The task is to find the share of Sr replaced by Mg at which the shear modulus of SrO (rock salt) reaches 41.5 GPa, within 1.0 GPa. Rigid-ion Morse calculations in LAMMPS 22 Jul 2025 provide the answer. The available runs cover 0, 25, 50 and 75 % and no settings in between.

We start at 25 % and obtain 46.7 GPa. Too high. Since one point does not fix the direction, a second run at 50 % follows and yields 55.0 GPa. A straight line through the last two runs reaches the target at about 9 %. The nearest available setting is 0 %, which gives 41.6 GPa. The result lies within the tolerance, which ends the search after three runs.